### Determination of the biaxial strain in the (100) plane yielding a specified mean nearest-neighbour distance for ReW (Cmmm)

The question is at which biaxial strain in the (100) plane the mean nearest-neighbour distance of ReW (Cmmm) comes to 2.7349 Å, within 0.0020 Å. It was answered by calculations with PBE using ABINIT 10.8.3. The settings available for the runs are limited to -2, -1, 0, +1 and +2 %.

The search was begun at 0 %, where 2.7170 Å was obtained.
Because stretching a crystal usually moves its atoms apart, a value that is too low indicates on which side the next setting should lie. Accordingly, +1 % was tried, with a result of 2.7253 Å.
By a linear estimate, the target is reached at about +2.2 %. The run at the nearest setting, +2 %, yielded 2.7342 Å.
This lies within the tolerance, and the search was ended after three runs.